We ask at which strain along [001] under uniaxial stress the mean nearest-neighbour distance of HfTiSi2Ge2 (C2) reaches 2.620 Å, within 0.001 Å. We answer this with SevenNet-0 calculations in SevenNet. Calculations are available only at -1.6, -0.8, 0, +0.8 and +1.6 %.

At 0 %, the first calculation yields 2.623 Å. The current result is too high. It is known that stretching a crystal usually moves its atoms apart. This points to -0.8 %, which yields 2.620 Å. At -0.8 %, we obtain 2.620 Å. This satisfies the target of 2.620 Å.